We look for the share of Ba replaced by Sr that brings the formation energy of Ba3Sc2S6 (I4/mmm) to -1.991 eV/atom, within 0.003 eV/atom, calculating each setting with PBEsol in VASP 6.6.1. The settings available for the runs are 0, 33.3, 66.7 and 100 %, and no others.

First setting: 66.7 %. Result: -2.018 eV/atom.

That is too low. One run does not show which way to go, so a second run follows at 33.3 %. It gives -2.023 eV/atom.

Wrong direction. Going to the other side, at 100 %, gives -1.991 eV/atom.

The result matches the target within the tolerance, so we stop here.